Co3PtSi4 (R3): adjusting shear strain between [11-20] and [0001] to reach a prescribed mean nearest-neighbour distance

The aim is to find the shear strain between [11-20] and [0001] at which the mean nearest-neighbour distance of Co3PtSi4 (R3) reaches 2.343 Å, within 0.001 Å. This is determined by a series of PET-OMat-S calculations in UPET. Calculations are available only at the following settings: 0, +1.12, +2.25 and +3.38 %.

The initial setting is +3.38 %. This gives 2.341 Å. The initial calculation was made at an extreme setting and produced a value below the target. This leaves only settings on one side, and the search proceeds to +1.12 %, for which the result is 2.349 Å. The target lies between the results at +1.12 % and +3.38 %, so the next run is made at +2.25 %, between the two. It gives 2.346 Å. The settings +2.25 % and +3.38 % are neighbours, and the target of 2.343 Å lies between their results, but neither result is within the tolerance. The closer of the two is +3.38 %, with 2.341 Å. A linear interpolation between them reaches the target at about +2.9 %.